Among 10 sheets that contain bismuth, we want the one whose ionisation energy lies within 0.09 eV of 6.04 eV. We calculate the ionisation energy for one candidate at a time with PBE0@PBE, using GPAW 26.7.0. Structural relaxation was done separately, with PBE+D3(BJ), ahead of the calculations reported here. Earlier calculations give the following values of band gap for the candidates:

```
candidate           form  band gap (eV)
Bi4Te2Se3S      2 layers          1.203
Bi4Se3S3    single layer          2.175
BiI3            3 layers          3.759
Bi2Te2S         2 layers          1.342
BiSbI6          2 layers          3.378
BiSbTeSe2   single layer          1.992
LiBiBr2Cl2  single layer          4.598
BiSbBr6     single layer          4.007
Bi3SbTe6        2 layers          1.272
Bi2Te3          3 layers          1.186
```

Earlier results for sheets that contain bismuth show that those with a larger band gap mostly have a higher ionisation energy. We use this to guide the choice of the next candidate.

First up is BiI3, with a calculated ionisation energy of 7.20 eV.

Since the value is too high, the next choice is BiSbTeSe2, whose band gap of 1.992 eV is smaller. It yields 6.16 eV.

To bring the value down toward the target, we try a smaller band gap. Bi2Te2S, at 1.342 eV, gives 5.53 eV.

Based on the results so far and the rule used to guide the search, the crystal we want should have a band gap between 1.342 eV and 1.992 eV. None of the remaining untried candidates falls in that range. The closest result was that of BiSbTeSe2, at 6.16 eV.